### Strain along [111] under uniaxial stress as a control on the uniaxial stress of CdAg (CsCl type)

We search for the strain along [111] under uniaxial stress that brings the uniaxial stress of CdAg (CsCl type) to 1.682 GPa within 0.300 GPa, using r2SCAN in VASP. Runs are available at -2.4, -1.2, +1.2 and +2.4 % and at no other setting.

A first calculation at -2.4 % gives -3.501 GPa.

The value so far is too low. Since more stretching needs more tensile stress, the search moves to -1.2 %, which gives -1.440 GPa.

The linear estimate from the last two runs points to about +0.6 %, so we run at +1.2 %, the closest available setting. It yields 1.041 GPa.

The step helps but not enough. A run further on, at +2.4 %, returns 1.846 GPa.

The result lies within the tolerance, which ends the search after four runs.

Interpolation between the calculated points gives about +2.16 % for exactly 1.682 GPa.